# The c-axis product of resistivity and mean free path of PdTe2 (CdI2 type) as a function of pressure

The aim here is to find the pressure at which the c-axis product of resistivity and mean free path of PdTe2 (CdI2 type) reaches 14.213 ×10⁻¹⁶ Ω m², within 0.200 ×10⁻¹⁶ Ω m². The calculations use PBE in GPAW 26.7.0. The settings available for the runs were 0, 1.5, 3 and 6 GPa, and no others.

At 0 GPa, the first calculation gives 15.711 ×10⁻¹⁶ Ω m².
Because the starting setting was already at the edge of the range, a result that is too high leaves the search with only one direction to move in. Trying 3 GPa next gives 13.333 ×10⁻¹⁶ Ω m².
A linear estimate from the last two runs puts the target near 1.9 GPa, so we run at 1.5 GPa, the closest setting available, and get 14.132 ×10⁻¹⁶ Ω m².
With this result inside the tolerance, we can stop the search.